For Cs2AgAuCl6 (I4/mmm), the question is which strain along [001] under uniaxial stress brings the minimum direct gap to 0.65 eV within 0.01 eV. Calculations with optB88-vdW in CP2K 2026.2 were used to find out. Prior to the calculations reported here, each structure was relaxed with PBEsol. Only a fixed set of settings was available for the calculations, namely 0, +0.8, +1.6 and +2.4 %, so the answer has to be one of these.

The first run, at 0 %, gives 0.59 eV. The first run used the setting at one end of the available range, and the value it gave was too low. This meant that only the settings on one side of it were left to try, so the next run used +0.8 %, which gave 0.62 eV. A linear estimate based on the last two runs gives about +1.60 %. The nearest available setting is +1.6 %, and there the result is 0.65 eV. The result is within the tolerance of the target, so the search finished after three runs.